We want to find the biaxial strain in the (0001) plane at which SnSeS (P3m1) has a strain normal to the plane of 1.07 %, to within 0.20 %. The calculations are done with PBE+D3 in SIESTA. No settings other than -1.6, -0.8, +0.8 and +1.6 % can be used for a run.

Run 1 is made at -1.6 %. Result: 1.80 %. Known from physics: a crystal that is stretched in a plane usually gets thinner across it. With the current value too high, the search moves to +0.8 % and obtains -0.93 %.

The last two runs, joined by a straight line, point to roughly -0.96 %. At -0.8 %, the nearest setting available, the result is 1.02 %. This lies within the tolerance around the target of 1.07 %, so the search ends after three runs.